Let's find the pressure at which the volume per atom of Mg3Ag2P2S (P4/mmm) hits 16.002 Å³, within 0.100 Å³. We use VASP with r2SCAN for each run. Keep in mind that runs are possible only at 0, 4, 8, 12 and 16 GPa, and at no other setting.

The first run is at 0 GPa, and it gives 17.933 Å³. The value so far is too high. We know that pressure lowers the volume per atom, so the next setting should be on the side this points to. That is 4 GPa, and it gives 17.146 Å³. The linear estimate from the last two runs is about 9.8 GPa. We take 8 GPa, the nearest setting we have, which gives 16.515 Å³. Putting a straight line through the last two results puts the target at roughly 11.3 GPa. The closest setting is 12 GPa, and there we get 15.987 Å³. That is within the tolerance of the target, so the search ends here.